This example asks at which biaxial strain in the (0001) plane the minimum direct gap of ZrHfS4 (P-3m1) equals 1.739 eV, to within 0.010 eV. We answer it by calculations in VASP 6.6.1 with r2SCAN+rVV10. The crystal structures were relaxed beforehand with PBE+D3(BJ), a different method from the one used for these values. Calculations are available only at the following settings: -1.6, -0.8, 0, +0.8 and +1.6 %.

The first run, at 0 %, gives 1.714 eV. This is too low, and a single run does not show which way to go. So a second run is made at -0.8 %. It gives 1.774 eV. The results for -0.8 % and 0 % enclose the target of 1.739 eV. These two settings are neighbours, so there is nothing in between to try, and neither result lies within the tolerance. The closest result is the one for 0 %, namely 1.714 eV. On a straight line between the two, the target corresponds to roughly -0.33 %.